## On the share of Sn replaced by Al required for a given mean nearest-neighbour distance in TiWSn4 (Fdd2)

This page records a search for the share of Sn replaced by Al that brings the mean nearest-neighbour distance of TiWSn4 (Fdd2) to 2.802 Å (tolerance 0.009 Å), using PBEsol as implemented in Quantum ESPRESSO 7.5. Results can be obtained at 0, 25, 50, 75 and 100 %, but not at intermediate or further settings.

A first calculation at 25 % gives a value of 2.753 Å. This is below the target. Since a single run does not show which direction to take, a second run is made at 75 %, giving 2.672 Å. The last step went in the wrong direction, so the next run is made on the other side, at 0 %, giving 2.808 Å. This result is close enough to the target, within the stated tolerance, and the search ends at this point. If the results are interpolated, the exact value of 2.802 Å is expected at about 2.7 %.